Which of the crystals that contain tantalum reaches a given density of states near the Fermi level

Using r2SCAN in the unnamed code, we work through 13 crystals that contain tantalum, one at a time, in search of a density of states near the Fermi level of 0.25 states/eV per atom within 0.04 states/eV per atom.

Earlier calculations give the volume per atom of each candidate, as the following table lists.

```json
[
  {"candidate": "TiTaCu2", "structure": "Heusler", "volume per atom (Å³)": 14.52},
  {"candidate": "Ta2WMoC4", "structure": "Amm2", "volume per atom (Å³)": 10.93},
  {"candidate": "TaAl3", "structure": "P4/mmm", "volume per atom (Å³)": 16.43},
  {"candidate": "Ta3Rh", "structure": "Pm-3n", "volume per atom (Å³)": 16.96},
  {"candidate": "TiTa2W", "structure": "Heusler", "volume per atom (Å³)": 17.07},
  {"candidate": "SrCaTa2O6", "structure": "I-42m", "volume per atom (Å³)": 12.72},
  {"candidate": "Ta2WN3", "structure": "R32", "volume per atom (Å³)": 10.56},
  {"candidate": "MgTaPt2", "structure": "P4/mmm", "volume per atom (Å³)": 15.82},
  {"candidate": "Ta6CN2", "structure": "P-31m", "volume per atom (Å³)": 13.44},
  {"candidate": "Ta2VN3", "structure": "R32", "volume per atom (Å³)": 10.09},
  {"candidate": "Hf2TiTaSi4", "structure": "Pmm2", "volume per atom (Å³)": 16.28},
  {"candidate": "TaNb2P3", "structure": "P-6m2", "volume per atom (Å³)": 15.94},
  {"candidate": "TaWMo2", "structure": "Heusler", "volume per atom (Å³)": 16.16}
]
```

For crystals that contain tantalum, earlier results link a larger volume per atom to a mostly higher density of states near the Fermi level, and the search relies on this link. The search starts at Ta6CN2, whose density of states near the Fermi level is 0.30 states/eV per atom. Since the result is too high, the next candidate has a smaller volume per atom. We choose SrCaTa2O6 (12.72 Å³) and obtain 0.26 states/eV per atom. SrCaTa2O6 meets the target with 0.26 states/eV per atom, after two runs.